At which biaxial strain in the (001) plane does the band gap of ZnTe (zinc blende) reach 1.903 eV, within 0.004 eV? This is answered with HSE06@PBE calculations in GPAW. Before these calculations, all structures had been relaxed with PBE. The available settings are limited to -1, -0.5, 0, +0.5 and +1 %.

First run, at +1 %: 1.799 eV. The first run used the setting at one end of the range, and its value came out too low. That leaves only the settings on one side, so +0.5 % is tried next. It gives 1.849 eV. The last two runs, joined by a straight line, put the target near −0.04 %. The run at 0 %, the closest setting available, gives 1.901 eV. This is within tolerance. The search ends.

The table gives every run in chronological order.

```json
[
  {"strain (%)": 1, "band gap (eV)": 1.799},
  {"strain (%)": 0.5, "band gap (eV)": 1.849},
  {"strain (%)": 0, "band gap (eV)": 1.901}
]
```